At which biaxial strain in the (0001) plane does the density of GaBAs2 (R3m) reach 5.518 g/cm³, within 0.010 g/cm³? We answer this with PBEsol calculations in Quantum ESPRESSO 7.5. The accessible settings are restricted to -2.25, -1.5, -0.75 and 0 %.

Starting from 0 %, the calculation gives 5.319 g/cm³. The value obtained so far is too low. It is known that stretching a crystal usually lowers its density, so the search moves to -1.5 % and obtains 5.450 g/cm³.

From a straight line through the last two runs, the target lies near -2.28 %. Running at the nearest setting, -2.25 %, yields 5.512 g/cm³. This meets the target: at -2.25 %, the result is 5.512 g/cm³, after three runs.